## Setting the biaxial strain in the (0001) plane to reach a chosen mean nearest-neighbour distance in SnSeS (P3m1)

We want to find the biaxial strain in the (0001) plane at which the mean nearest-neighbour distance of SnSeS (P3m1) reaches 2.661 Å, within 0.003 Å. We answer this with calculations using rev-vdW-DF2 in VASP. The runs are limited to -2.4, -1.2, 0, +1.2 and +2.4 %.

The first run is at -2.4 %. It gives 2.636 Å. The result was too low, so the setting had to change. From physics, stretching a crystal usually moves its atoms apart. This points to 0 %, which gave 2.662 Å.

So the target of 2.661 Å is met within the tolerance. It took two runs. An interpolation between the runs puts the exact value of 2.661 Å at about -0.09 %.